**Formation energy of crystals of four elements: screening for a target value**

Target: formation energy of -1.162 eV/atom, within 0.100 eV/atom, among 11 crystals of four elements. Method WC, program SIESTA, one candidate per run. Values of volume per atom for the candidates are known from earlier calculations and are given in the following table.

| candidate | structure | volume per atom (Å³) |
|---|---|---|
| La3TiBi2O9 | Cmmm | 15.25 |
| In2B2AsP3 | Pmm2 | 18.43 |
| Hf2VWO8 | Cmmm | 11.69 |
| Zr2HfNbS8 | C222 | 21.33 |
| TiTaSiGe | Pmmm | 15.58 |
| SnPb3Se2S2 | Pmm2 | 27.11 |
| Ni8Si6GeSn | Amm2 | 12.27 |
| Li2TaNbO6 | C2 | 11.92 |
| Sr2NbSnO6 | P4/mmm | 13.62 |
| AlGaSbAs | Pm | 26.30 |
| Pb4TeSe2S | Pmm2 | 29.60 |

Previous results show that, for crystals of four elements, the volumes per atom and formation energies mostly rise together: a larger volume per atom goes with a higher formation energy. The choice was made accordingly.

Starting with Li2TaNbO6, a formation energy of -2.790 eV/atom is obtained.

Below target, hence a candidate with a larger volume per atom: Zr2HfNbS8 (volume per atom 21.33 Å³) gives -1.409 eV/atom.

Since the result is too low, AlGaSbAs follows, its volume per atom being larger at 26.30 Å³. It gives -0.226 eV/atom.

Search closed without a match. From the results so far and the rule used to guide the search, the wanted crystal is expected to have a volume per atom between 21.33 Å³ and 26.30 Å³, but none of the untried candidates falls in that range. The closest result was obtained for Zr2HfNbS8, at -1.409 eV/atom. Runs made: three runs.